**Searching crystals that contain aluminium for a target band gap**

Among 13 crystals that contain aluminium, one with a band gap of 5.095 eV (tolerance 0.200 eV) is sought. Each candidate is calculated separately, HSE06 in VASP. Geometry relaxation was done separately, with PBEsol. Candidates with their known mean atomic mass:

\begin{tabular}{lr}
\hline
candidate & mean atomic mass (u) \\
\hline
Al8Sb4As3P (R3m) & 59.91 \\
AlIn3Sb2P2 (Cm) & 84.61 \\
ScAl5N6 (R3) & 21.99 \\
TaAl3O7 (C222\_1) & 33.99 \\
LuScAlInO6 (R3) & 45.77 \\
ScAl4InN6 (P3m1) & 29.31 \\
LaAlO3 (I4/mcm) & 42.78 \\
Al4Sb2AsP (P-42m) & 57.17 \\
AlInO3 (R3c) & 37.96 \\
YAl3O6 (R3) & 26.58 \\
Al2GaAsP2 (I-4m2) & 43.43 \\
AlAu2 (I4/mmm) & 140.31 \\
AlIn2AsP2 (I-4m2) & 65.58 \\
\hline
\end{tabular}

The choice of candidates follows a trend seen earlier for crystals that contain aluminium. Those with a higher mean atomic mass mostly have a smaller band gap.

Starting with Al8Sb4As3P: 1.174 eV. Below target. Next is ScAl5N6, with a lower mean atomic mass of 21.99 u: 5.254 eV. This crystal meets the target within the tolerance. The search stops here.